We want to find which of 12 crystals that contain nitrogen has a quasiparticle mass enhancement of 1.02, within 0.01. We calculate the quasiparticle mass enhancement for one candidate at a time with PBEsol+DMFT in w2dynamics 1.1.5 on the bands of Quantum ESPRESSO 7.5. For the geometry, we rely on a prior relaxation with r2SCAN. DMFT describes the paramagnet at 600 K. Each candidate's maximum lasting d-shell moment is known from earlier calculations. The values are as follows.

```
candidate  structure  max. lasting moment of a d shell (μB)
VW3N5             Cm                                    0.5
ZrV2CN2         Imm2                                    0.5
TaNbN         P4/nmm                                    0.1
NbW2CN2           Cm                                    0.0
ZrNb2CN2        Imm2                                    0.1
TaWMoN3           R3                                    0.1
VN           WC type                                    0.0
HfWMoN3         Imm2                                    0.2
ZrHfTiN3        P3m1                                    0.1
Ta3MoN4        P-6m2                                    0.1
Ti2N       CdI2 type                                    0.1
Zr2HfTiN2       Amm2                                    0.1
```

To choose the next candidate, I rely on earlier results for crystals that contain nitrogen: those with a larger maximum lasting d-shell moment mostly have a larger quasiparticle mass enhancement.

The first candidate is VW3N5, and its quasiparticle mass enhancement is 1.32.

To bring the result down, we look for a crystal with a smaller maximum lasting d-shell moment. TaNbN, at 0.1 μB, gives 1.06.

Because the result is too high, we move to a smaller maximum lasting d-shell moment and choose NbW2CN2 (0.0 μB). Its result is 1.02.

The result falls within the tolerance, so this is the crystal the search is after.